The aim is to find, among 9 crystals of space group P3m1 that contain bismuth, one with a shear modulus of 19.1 GPa to within 0.8 GPa. Each candidate was calculated in turn with PBEsol in VASP.

The table gives the mean nearest-neighbour distance of each candidate, taken from earlier calculations.

| candidate | mean nearest-neighbour distance (Å) |
|---|---|
| Ca2BiI | 3.11 |
| NaLi5Bi2 | 2.82 |
| Al3Bi2As | 2.60 |
| Ga2BiAs | 2.53 |
| Al2InBi3 | 2.77 |
| Cs3BiSbBr9 | 3.00 |
| Al2GaBi3 | 2.74 |
| AlInBiP | 2.51 |
| AlGaBiSb | 2.69 |

Going by earlier results for crystals of space group P3m1 that contain bismuth, candidates with a larger mean nearest-neighbour distance should mostly have a lower shear modulus, so the choice is made on that basis.

First up is AlInBiP: its shear modulus comes out at 24.0 GPa. The result is above the target, so we moved to Al3Bi2As, whose mean nearest-neighbour distance is larger at 2.60 Å. It gives 25.2 GPa. Al3Bi2As does not follow the rule of thumb: its result lies further from the target, so the mean nearest-neighbour distance alone is not enough. We continued. With the value too high, Al2InBi3 comes next for its larger mean nearest-neighbour distance of 2.77 Å, and it gives 18.6 GPa. This is the crystal sought, so the search ends here.